Reaching a target band gap in HfTiO4 (Pc) by varying the strain along [010] under uniaxial stress

To find the strain along [010] under uniaxial stress at which HfTiO4 (Pc) has a band gap of 2.752 eV, within 0.005 eV, a series of PBE calculations was run in SIESTA 5.4.2. Only the settings 0, +1.2, +2.4 and +3.6 % were available for the runs.

A first calculation at +3.6 % returns 2.737 eV.

The opening run sat at one end of the available settings, and the value it produced was too low. The remaining candidates all lie on one side, so +1.2 % comes next. Its result is 2.788 eV.

A linear estimate from the last two results places the target near +2.9 %, so the next run is at +2.4 %, the closest available setting. It yields 2.753 eV.

This is within the tolerance of the target, so the search ends here.